Setting the mean nearest-neighbour distance of GeS2 (single layer) by biaxial strain in its plane

At which biaxial strain in its plane does the mean nearest-neighbour distance of GeS2 (single layer) come to 2.2570 Å, within 0.0009 Å? Calculations with PBE in GPAW 26.7.0 answer this. Only the settings -0.8, 0, +0.8 and +1.6 % can be run.

The first run, at 0 %, gives 2.2634 Å.

Status: too high. Because stretching a crystal usually moves its atoms apart, the search moves to -0.8 %, which yields 2.2572 Å.

The run at -0.8 % gives 2.2572 Å, which meets the target of 2.2570 Å. Total: two runs.